## Finding the pressure that gives Cs2NaYCl6 (Fm-3m) a chosen lattice parameter a

At what pressure does the lattice parameter a of Cs2NaYCl6 (Fm-3m) reach 10.5218 Å, to within 0.0100 Å? We answer this with calculations using r2SCAN in VASP. We can carry out runs at 0, 0.5, 1 and 1.5 GPa and at no other settings.

At 0 GPa, the starting point, the result is 10.7251 Å.

So far the value is too high. Physics gives a clear hint here: pressure usually shortens the lattice parameters. Following that hint, we move to 1 GPa and obtain 10.5836 Å.

Drawing a straight line through the last two results, we expect the target at roughly 1.44 GPa. We run at 1.5 GPa, the closest available setting, and obtain 10.5233 Å.

This result lies within the tolerance, which completes the search.